## Finding the strain along [11-20] under uniaxial stress at which Ge3Sn (R3m) has a desired volume per atom

To establish the strain along [11-20] under uniaxial stress at which the volume per atom of Ge3Sn (R3m) equaled 26.72 Å³ to within 0.04 Å³, a series of PBE calculations was run in GPAW 26.7.0. Only the settings -3, -1.5, 0, +1.5 and +3 % were available for the calculations.

The starting point was 0 %, with a result of 26.95 Å³. The result was too high, so the next setting was taken on the side indicated by the relation that stretching a crystal usually gives it more volume. -1.5 % was then calculated, giving 26.73 Å³. This met the target of 26.72 Å³ within the tolerance, completing the search after two runs.